Calculations with PBEsol in VASP were run to find the strain along [110] under uniaxial stress that brought the transverse strain of WMoN (I4_1md) to 0.7 % within 0.1 %. The available runs covered -2, -1, +1 and +2 %, and nothing in between or beyond.

Run one was done at -1 % and gave 0.3 %.
Because a crystal that is stretched in one direction usually shrinks across it, and because the value so far was too low, the search continued with -2 %. This run gave 0.7 %.
The tolerance was met, and the search ended here.